I looked for the pressure at which C (diamond) has a density of 3.585 g/cm³, allowing 0.005 g/cm³ either way, and used PET-OMAD-S in UPET for every run. The available settings are 0, 4, 8 and 12 GPa. No runs are possible between or beyond these values.

At 0 GPa, the first run gave 3.553 g/cm³. At this point the result was too low. It is known that pressure raises the density, and that told me which side to search on. The next setting was 4 GPa, with a result of 3.586 g/cm³. Since this lies within the tolerance, no further runs were needed. The search took two runs in total. By interpolating between the runs, I place the exact target of 3.585 g/cm³ at about 3.88 GPa.